The goal is a birefringence of -0.2757 for KYS2 (R-3m), within 0.0020. We look for the biaxial strain in the (0001) plane that gives it. The runs use PBE in the unnamed plane-wave code. Nothing between the listed points is computed. The available settings are -3, -1.5, 0, +1.5 and +3 %.

The search begins at 0 %, which gives -0.2831.
The result is too low. We need a second point to see the trend. At -1.5 % we get -0.2765.
This is close enough. The run at -1.5 % gives -0.2765. The search needed two runs.